The goal is a mean nearest-neighbour distance of 2.5686 Å, within 0.0100 Å, among 12 crystals that contain nickel. The candidates are calculated one by one with LDA in VASP.

Below, each candidate is shown with its mean atomic mass, known beforehand.

| candidate | mean atomic mass (u) |
|---|---|
| NiMo (P4/mmm) | 77.32 |
| CoNiCu (P3m1) | 60.39 |
| NiAgRu2 (P4/mmm) | 92.18 |
| InNi2As (Pmn2_1) | 76.78 |
| FeNi3 (Pmmm) | 57.98 |
| CdNi4HgO8 (F-43m) | 48.27 |
| AlNi (P6/mmm) | 42.84 |
| DyNiSb (half-Heusler) | 114.32 |
| LiGa2Ni (Heusler) | 51.27 |
| CoNiSn2 (P4/mmm) | 88.76 |
| In2CoNi (P4/mmm) | 86.82 |
| Ta2NiRuSi2 (R-3m) | 96.31 |

For crystals that contain nickel, earlier results suggest that the mean atomic mass and the mean nearest-neighbour distance mostly rise together, so those with a higher mean atomic mass tend to have a larger mean nearest-neighbour distance. This guides the choice. The search begins with DyNiSb, at 2.6885 Å. That is too high, so a crystal with a lower mean atomic mass is next: NiAgRu2, whose mean atomic mass is 92.18 u. It gives 2.5620 Å. This crystal meets the tolerance, and the search closes after two runs.